We want to know at which strain along [010] under uniaxial stress the minimum direct gap of MgSiAs2O8 (Amm2) comes to 3.21 eV, allowing a deviation of 0.01 eV. Calculations with r2SCAN in GPAW 26.7.0 give the answer. The runs can only be made at the following settings: -2, -1, 0, +1 and +2 %.

We start at 0 %. This gives 3.07 eV.

That is too low. To find out which way to move, a second run at +2 % is needed. It gives 2.93 eV.

Following a straight line through the last two points, the target should lie near −2.0 %. So the next run is at −2 %, the closest setting, and gives 3.21 eV.

That is close enough to 3.21 eV, and no further runs are needed.